For CsCl (rock salt), the pressure is to be found at which the volume per atom comes to 41.03 Å³ ± 0.40 Å³. Each setting is calculated with PET-OMAD-S in UPET. Calculations are available only at the following settings: 0, 1.5, 3 and 6 GPa.

At 6 GPa, the starting point, the calculation gives 32.51 Å³. Because pressure lowers the volume per atom, a result that is too low tells us which side to search next. The protocol takes 1.5 GPa and obtains 37.55 Å³. From the last two results a linear estimate of -1.6 GPa follows. The nearest available setting to this is 0 GPa, which gives 40.87 Å³. The result lies close enough to the target of 41.03 Å³, and the search stops after three runs.